## A target maximum zone-centre phonon frequency without LO shift among crystals that contain silver

One of 11 crystals that contain silver is to be found whose maximum zone-centre phonon frequency without LO shift is 316.1 cm⁻¹, to within 5.0 cm⁻¹. PET-OMat-S calculations in UPET treat one candidate at a time.

The mean nearest-neighbour distance of each candidate is known from earlier calculations and listed below.

```
candidate     structure  mean nearest-neighbour distance (Å)
Al2NiCu4Ag          R3m                                2.510
Al4Ni2AgIr       P4/mmm                                2.588
NbCo2Ag         Heusler                                2.619
Al4Ni2CuAg       P4/mmm                                2.564
Al8Ag2PtRu           C2                                2.623
FeAgSeO             R3m                                2.392
Al2Cu3Ag           P3m1                                2.602
Al2CoAg         Heusler                                2.627
CdAg2SiSe2S2         C2                                2.353
InNiAgPd           P3m1                                2.677
CuAgRu             P3m1                                2.649
```

For crystals that contain silver, a larger mean nearest-neighbour distance has mostly gone with a lower maximum zone-centre phonon frequency without LO shift in earlier results, and the choice follows this. First candidate: Al2CoAg, with 271.9 cm⁻¹. Too low, so next a crystal with a smaller mean nearest-neighbour distance: Al4Ni2CuAg, at 2.564 Å. It gives 318.1 cm⁻¹. That is the crystal we were looking for, found after two runs.